Choice of the strain along [1-100] under uniaxial stress for a wanted density in WSe2 (P6_3/mmc)

For WSe2 (P6_3/mmc), a density of 9.397 g/cm³ is wanted, within 0.009 g/cm³. The strain along [1-100] under uniaxial stress that gives it is found from PBE+D3(BJ) calculations in VASP 6.6.1. Calculations can be carried out at -1, 0, +1 and +2 %, and at no other settings.

First, 0 % is tried. It gives 9.522 g/cm³.
The present value is too high. The side to search is set by a known relation: stretching a crystal usually lowers its density. Accordingly +1 % is used. It yields 9.459 g/cm³.
A straight line through the last two runs reaches the target at about +2.0 %. The nearest available setting is +2 %. It gives 9.396 g/cm³.
The target of 9.397 g/cm³ is therefore reached within the tolerance. The search stops here.